## Which biaxial strain in the (110) plane brings the mean nearest-neighbour distance of WO3 (ReO3 type) to a set value

Using PBEsol in Quantum ESPRESSO, we calculate the mean nearest-neighbour distance of WO3 (ReO3 type) at several values of the biaxial strain in the (110) plane until it reaches 1.9038 Å, within 0.0010 Å. Here the available settings are -1, 0, +1 and +2 %, and results exist for no others.

A first calculation at +1 % yields 1.9103 Å.

As the value we have is too high, we use the fact that stretching a crystal usually moves its atoms apart to decide where to go next. This points to 0 %, for which the calculation gives 1.9039 Å. This meets the target of 1.9038 Å within the tolerance, which ends the search.